The biaxial strain in the (001) plane is sought at which PtS (P4_2/mmc) has a minimum direct gap of 1.627 eV, to within 0.007 eV. The minimum direct gap is calculated with HSE06@PBE using GPAW. All structures were relaxed with PBEsol before these calculations. Runs can be performed at -2, -1, 0, +1 and +2 %, and at no other setting.

Starting at +1 %, the calculation returns 1.697 eV. The result exceeds the target. To establish the direction, a second run is made at -1 %. It gives 1.629 eV. This is within the tolerance, and the search was stopped after two runs.